**Identifying a crystal with a chosen minimum direct gap among crystals of space group P3m1**

Which of 13 crystals of space group P3m1 has a minimum direct gap of 3.3 eV, within 0.1 eV? We calculate the minimum direct gap one candidate at a time with G0W0@PBE in VASP. The structures used here were obtained from an earlier relaxation with r2SCAN.

Each candidate's mean atomic mass, known in advance, is given in the table.

| candidate | mean atomic mass (u) |
|---|---|
| MgSiN2 | 20.1 |
| YAlAs2 | 66.4 |
| GeC | 42.3 |
| MgGeN2 | 31.2 |
| SiC | 20.0 |
| AlBN2 | 16.5 |
| GaB2PN2 | 25.1 |
| AlB2PN2 | 17.9 |
| Ga3InP4 | 56.0 |
| SiC5 | 14.7 |
| SiGe | 50.4 |
| MgInBiH6 | 39.4 |
| ScInO3 | 41.6 |

Guided by earlier results for crystals of space group P3m1, in which the minimum direct gap is mostly smaller where the mean atomic mass is higher, the search proceeds accordingly.

The first candidate is Ga3InP4, with a minimum direct gap of 1.6 eV. Too low: the next candidate needs a lower mean atomic mass. MgInBiH6, at 39.4 u, yields 1.9 eV. To raise the result, the search moves to a lower mean atomic mass with GaB2PN2 (25.1 u), which gives 1.9 eV. Since the value lies below the target, we choose SiC5, a crystal with a lower mean atomic mass (14.7 u). It returns 4.5 eV. A linear estimate from the last two results places the target near a mean atomic mass of 19.5 u. The closest remaining candidate, SiC at 20.0 u, yields 3.8 eV. A straight line through the last two results puts the target at a mean atomic mass of about 23.8 u. Of the remaining candidates, MgSiN2 comes nearest (20.1 u) and gives 3.3 eV. This is the crystal sought, and the search ends after six runs.